Adjusting thickness of a film with (11-20) faces to reach a chosen ionisation energy in ZnHgSeS (P3m1)

Goal: an ionisation energy of 6.221 eV (tolerance 0.020 eV) for ZnHgSeS (P3m1), by adjusting the thickness of a film with (11-20) faces. Method: HSE06 in the unnamed plane-wave code. Structural relaxation was done separately, with PBEsol, before these runs. In this setup, runs are possible only at 4, 6.1, 8.1 and 10.1 Å.

The first run, at 6.1 Å, gave 6.334 eV. The value is above the target. To find the direction, I tried 4 Å, which gave 6.415 eV.

The last step went the wrong way, so I ran 8.1 Å, on the other side. It gave 6.211 eV. The result lies within the tolerance of the target, so no further runs are needed.